We search 13 crystals that contain vanadium for a Debye temperature of 281 K, within 20 K, calculating one candidate at a time with MACE-MPA-0 in MACE 0.3.16. Known from earlier work, the volume per atom of each candidate is shown below.

| candidate | structure | volume per atom (Å³) |
|---|---|---|
| NbVC | P4/nmm | 12.3 |
| Ta3Nb4VC5N3 | Cm | 11.2 |
| Mg4VN4 | P-43m | 12.3 |
| V12Ga3Si | Fm-3 | 13.4 |
| Ti3VO6 | R3 | 10.7 |
| TiTaV2O8 | Pm | 11.1 |
| Zr2V2SeS7 | Cm | 21.3 |
| Zr2V3N5 | R-3m | 10.1 |
| Hf2VCo | P4/mmm | 16.8 |
| VMo3N4 | P-3m1 | 9.7 |
| V13Co3 | P4/mmm | 12.8 |
| V13Cu3 | P4/mmm | 13.0 |
| ZrHf2VO8 | C2/m | 10.7 |

Within crystals that contain vanadium, earlier results link a larger volume per atom to a lower Debye temperature in most cases. This points the search to the next candidate. First comes NbVC, whose Debye temperature is 656 K. Too high. The next candidate should have a larger volume per atom, so we take Zr2V2SeS7 (21.3 Å³). Its result is 275 K. With a value this close to the target of 281 K, this crystal is the answer, found after two runs.